# Crystals that contain scandium: identification of a crystal with a specified volume per atom

Task: among 11 crystals that contain scandium, find one with a volume per atom of 13.38 Å³ ± 0.50 Å³. Candidates are calculated one by one with PBE in VASP.

Known mean atomic masses of the candidates:

```
candidate,structure,mean atomic mass (u)
ScW,P4/mmm,114.4
ScSi2O3,P4mm,24.9
ScH2,P6/mmm,15.7
Sc2GeSe,P6mm,60.4
Sc4SiN,P4/mmm,37.0
ScSi5,P4/nmm,30.9
Sc2As3Se3,P-6m2,68.9
ScAl3,Immm,31.5
Sc3W,Pm-3n,79.7
ScSbSe3,P6/mmm,80.7
ScAl3P2,P6/mmm,31.3
```

Previous results show that, for crystals that contain scandium, the mean atomic masses and volumes per atom mostly rise together: a higher mean atomic mass goes with a larger volume per atom. The choice was made accordingly.

1. First run, Sc3W: volume per atom 21.08 Å³.
2. Too high. Next is Sc4SiN, whose mean atomic mass is lower (37.0 u). Result: 17.20 Å³.
3. To bring the value down, ScH2 is calculated (mean atomic mass 15.7 u, lower): 12.11 Å³.
4. The target corresponds, by a straight line through the two latest results, to a mean atomic mass of about 21.0 u. ScSi2O3 is closest at 24.9 u. It gives 13.48 Å³.

With this result the search ends, since this crystal is the one being looked for.